The aim is to find the biaxial strain in the (0001) plane for which ZnAl3GaCdO8 (R3m) has a maximum zone-centre phonon frequency without LO shift of 749.7 cm⁻¹, with a tolerance of 2.0 cm⁻¹. Each run is a calculation with MACE-MPA-0 in MACE 0.3.16. Keep in mind that runs exist for -1.5, -0.75, 0, +0.75 and +1.5 % only.

The first run, at 0 %, gives 759.8 cm⁻¹. The result is above the target. A single run does not tell us the direction, so a second one follows at +0.75 %, giving 749.9 cm⁻¹. That is close enough to the target of 749.7 cm⁻¹, and the search ends after two runs.